The question was which of 11 crystals that contain lanthanum had a formation energy of -1.15 eV/atom, within 0.10 eV/atom. The formation energy was calculated for one candidate at a time with PBE in Quantum ESPRESSO.

The table below lists the mean nearest-neighbour distance of the candidates, as obtained in earlier calculations.

```
candidate            mean nearest-neighbour distance (Å)
LaNbO4 (I4_1/a)                                    1.984
LaAgTeS (P2_1/c)                                   2.694
LaMg3 (Fm-3m)                                      3.252
KLaZr2O6 (Pmm2)                                    2.193
La2Be3As4 (P-6m2)                                  2.392
SrLiLaHf3O9 (P3m1)                                 2.112
Ba2LaNi3O7 (Pmmm)                                  2.117
Sr2LaNbO6 (P4/mmm)                                 2.270
La3TiAl2O9 (P4/mmm)                                2.073
La4Hf3TiO14 (R-3m)                                 2.133
LaAlSi (P-6m2)                                     2.736
```

In selecting candidates, I relied on the trend found earlier for crystals that contain lanthanum: those with a larger mean nearest-neighbour distance mostly showed a higher formation energy.

The first candidate was La2Be3As4, whose formation energy came out as -0.58 eV/atom. The value exceeded the target, and KLaZr2O6, whose mean nearest-neighbour distance of 2.193 Å was smaller, was calculated next. It gave -3.20 eV/atom. Based on a linear estimate from the last two results, the target corresponded to a mean nearest-neighbour distance of about 2.349 Å. Next came Sr2LaNbO6, the nearest remaining candidate (2.270 Å), which gave -2.69 eV/atom. The closest value obtained was -0.58 eV/atom, for La2Be3As4. The results up to that point, read together with the rule used to choose candidates, indicated that the wanted crystal would have a mean nearest-neighbour distance between 2.270 Å and 2.392 Å. Because no remaining candidate had a mean nearest-neighbour distance within that range, the search was concluded after three runs without a match.